# Searching crystals that contain molybdenum for a wanted Debye temperature

In this exercise, the Debye temperature of 11 crystals that contain molybdenum is calculated one at a time with MACE-MPA-0 in MACE until one comes within 10.00 K of 267.07 K. Earlier calculations give the mean nearest-neighbour distance of each candidate, listed in the table below.

| candidate | structure | mean nearest-neighbour distance (Å) |
|---|---|---|
| ZrMo2 | cubic Laves | 2.84 |
| Co3Pd2MoSi3 | Amm2 | 2.35 |
| NbCo4Mo | F-43m | 2.49 |
| TaVMo | P3m1 | 2.71 |
| MoSn2 | I4/mmm | 2.91 |
| MnMoS3 | P2_1/m | 2.34 |
| TiMoN | I4_1md | 2.07 |
| RuMoSiC | P3m1 | 2.25 |
| HfMoCN | P-6 | 2.09 |
| CrMoCN | P3m1 | 2.08 |
| Nb7MoN8 | Pmm2 | 2.20 |

To pick the next candidate, we use a trend seen in earlier results for crystals that contain molybdenum: a larger mean nearest-neighbour distance mostly comes with a lower Debye temperature.

The first candidate is MnMoS3, with a Debye temperature of 278.30 K. Since the result is too high, we pick a crystal with a larger mean nearest-neighbour distance, namely Co3Pd2MoSi3 (2.35 Å), and get 442.89 K. Moving to Co3Pd2MoSi3 took the value away from the target. Since mean nearest-neighbour distance does not tell the whole story, the search continues. With the value above the target, TaVMo is chosen for its larger mean nearest-neighbour distance of 2.71 Å. It yields 310.40 K. Drawing a straight line through the last two results gives a mean nearest-neighbour distance of about 2.83 Å. The closest remaining candidate is ZrMo2, at 2.84 Å, which gives 341.28 K. Against the rule of thumb, ZrMo2 takes the result further from the target. Clearly mean nearest-neighbour distance is not the only factor, and the search continues. Since the result is too high, we pick a crystal with a larger mean nearest-neighbour distance, namely MoSn2 (2.91 Å), and get 261.57 K. Here the search ends, since this is the crystal we wanted.